We look for the biaxial strain in the (0001) plane at which Hf5NbN6 (P-3m1) has a volume per atom of 11.08 Å³, within 0.01 Å³. The runs use LDA in SIESTA 5.4.2. Runs can be carried out at -1, -0.5, 0, +0.5 and +1 % and at no other setting.

First run: 0 %, result 11.02 Å³.

The value so far is too low. Since stretching a crystal usually gives it more volume, the next run uses +0.5 %. It gives 11.08 Å³. The deviation from the target 11.08 Å³ is within the tolerance. The search ends here.